# Adjusting pressure to reach a chosen volume per atom in La2MgBiO6 (R-3)

Goal: a volume per atom of 13.73 Å³ (tolerance 0.10 Å³) for La2MgBiO6 (R-3), by adjusting the pressure. Method: PBEsol in VASP 6.6.1. Calculations can be carried out at 0, 4, 8 and 12 GPa and at no other setting.

The first run, at 0 GPa, gave 14.01 Å³.

At this point the result is too high. I know that pressure lowers the volume per atom, so the next setting to try is 4 GPa. It gave 13.52 Å³.

This search stops without a setting that meets the tolerance. The target of 13.73 Å³ falls between the results of the adjacent settings 0 GPa and 4 GPa, and neither is close enough. The best available is 4 GPa, which gave 13.52 Å³. A linear estimate between them places the target at about 2.3 GPa.